## Finding the pressure at which BaSnSO2 (P4/mmm) has a desired density

The aim was to find the pressure at which BaSnSO2 (P4/mmm) attained a density of 6.33 g/cm³ within 0.02 g/cm³. Calculations were performed with PBEsol in Quantum ESPRESSO 7.5. Only the settings 0, 1.5, 3 and 6 GPa were available for the calculations.

At 0 GPa, the initial run resulted in 5.98 g/cm³.

The result was too low, so the next setting was taken on the side indicated by the relation that pressure raises the density. 1.5 GPa was then calculated, giving 6.07 g/cm³.

A straight line through the last two runs reached the target at about 5.8 GPa. The nearest available setting, 6 GPa, gave 6.32 g/cm³.

The target of 6.33 g/cm³ was thus met within the tolerance, and no further runs were made.